**Search over strain along [0001] under uniaxial stress for a set transverse strain in ZnSnO3 (R-3)**

The question is at what strain along [0001] under uniaxial stress the transverse strain of ZnSnO3 (R-3) reaches 0.12 %, to within 0.02 %. It is answered by calculations with r2SCAN in VASP 6.6.1. We can run at -1, -0.5, +0.5 and +1 % and at no other settings.

A first calculation at -1 % comes out at 0.22 %. Because a crystal that is stretched in one direction usually shrinks across it, and the current value is too high, +0.5 % is the setting to try next. It gives -0.11 %. Drawing a straight line through the last two points puts the target near -0.55 %. We run the nearest available setting, -0.5 %, and get 0.11 %. That is within the tolerance of the target, so the search stops here after three runs.